Finding a crystal of the right effective hole mass among crystals with the spinel structure that contain sulfur

Among 8 crystals with the spinel structure that contain sulfur, we look for one whose effective hole mass is 0.95 mₑ, allowing 0.04 mₑ. Each candidate's effective hole mass is calculated in turn using PBEsol in Quantum ESPRESSO. The following table gives the band gap of every candidate, as found in earlier calculations.

| candidate | band gap (eV) |
|---|---|
| Ga2CdS4 | 1.4 |
| Al2CdS4 | 2.5 |
| CaCo2S4 | 0.8 |
| In2CdS4 | 1.2 |
| ZnIn2S4 | 1.3 |
| MgCo2S4 | 0.7 |
| MgSc2S4 | 1.5 |
| ZnAl2S4 | 2.4 |

Within crystals with the spinel structure that contain sulfur, those with a larger band gap have in earlier results mostly shown a smaller effective hole mass, so the band gap serves as a guide when choosing among the candidates.

Beginning with Ga2CdS4, we find an effective hole mass of 0.67 mₑ. That is too low, so the next candidate should have a smaller band gap: MgCo2S4, with 0.7 eV, which gives 1.56 mₑ. On a straight line through the last two points, the target corresponds to a band gap of about 1.2 eV. We therefore take In2CdS4, whose band gap of 1.2 eV is the closest left, and obtain 0.94 mₑ. The search is thus finished after three runs, since this crystal is the one we set out to find.